Question: at which biaxial strain in the (001) plane does the band gap of Ga2O3 (C2/m) reach 2.29 eV, within 0.02 eV? Calculations with PBEsol in VASP are used to answer it. Only the settings -1.6, -0.8, 0, +0.8 and +1.6 % are accessible to the calculations.

The search starts at 0 %, which gives 2.21 eV.

Below target. To find the direction, the next run is made at −1.6 %, which gives 2.35 eV.

The last two runs define a straight line that meets the target at about −0.91 %. At −0.8 %, the nearest setting available, the result is 2.28 eV.

The result matches 2.29 eV within the tolerance. The search ends here.